At which strain along [100] under uniaxial stress does the density of HfTi5CN5 (Cm) reach 6.832 g/cm³, within 0.004 g/cm³? This section answers the question with PET-MAD-S 1.6 calculations in UPET 0.3.1. Keep in mind that the settings are fixed in advance. Only -1, -0.5, 0, +0.5 and +1 % can be used.

The first run, at 0 %, gives 6.876 g/cm³. To correct a value that is too high, we use the fact that stretching a crystal usually lowers its density. This leads to +0.5 %, and the run gives 6.854 g/cm³. The last two runs define a straight line, which crosses the target at about +1.00 %. At +1 %, the nearest available setting, the result is 6.832 g/cm³. Since this is close enough to 6.832 g/cm³, the search is complete.